## Finding the biaxial strain in the (010) plane that gives Mg2TiO4 (Imma) a chosen density

This section finds the biaxial strain in the (010) plane at which Mg2TiO4 (Imma) has a density of 3.32 g/cm³, within 0.01 g/cm³. The runs use rigid-ion Morse in LAMMPS 22 Jul 2025. Values can be obtained at -3, -1.5, 0, +1.5 and +3 %, but not in between.

At 0 %, the first run gives 3.47 g/cm³. The result so far is too high. Since stretching a crystal usually lowers its density, the next setting is +3 %. It gives 3.32 g/cm³. This lies close enough to the target of 3.32 g/cm³. The search stops after two runs.